Among 17 crystals of two elements, we want the one whose transverse speed of sound lies within 0.09 km/s of 5.24 km/s. We calculate the transverse speed of sound for one candidate at a time with PBE, using SIESTA. The volumes per atom of the candidates, known from earlier calculations, are as follows:

| candidate | volume per atom (Å³) |
|---|---|
| MgTe (wurtzite) | 35.11 |
| LuAu (CsCl type) | 21.90 |
| NbP (I4_1md) | 16.07 |
| TiN (NiAs type) | 9.67 |
| BaF2 (fluorite) | 20.25 |
| CuH (wurtzite) | 7.97 |
| Al3Ag (Cu3Au type) | 16.92 |
| GaSb (zinc blende) | 30.55 |
| AlSb (wurtzite) | 30.39 |
| GaF3 (R-3c) | 12.12 |
| FeIr3 (Cu3Au type) | 14.03 |
| LiPb (CsCl type) | 23.11 |
| NbZn3 (Cu3Au type) | 15.06 |
| Al3Cu (P-3m1) | 15.15 |
| Na2O (antifluorite) | 14.85 |
| Ru3W (Cu3Au type) | 14.42 |
| AlSb (zinc blende) | 30.56 |

Among crystals of two elements, a larger volume per atom has mostly gone with a lower transverse speed of sound in earlier results, and this guides which candidate to try next.

First up is NbZn3, with a calculated transverse speed of sound of 3.31 km/s.

Too low. We move to a crystal with a smaller volume per atom, namely TiN (9.67 Å³), which gives 5.21 km/s.

That result is within the tolerance, so this crystal is the one sought.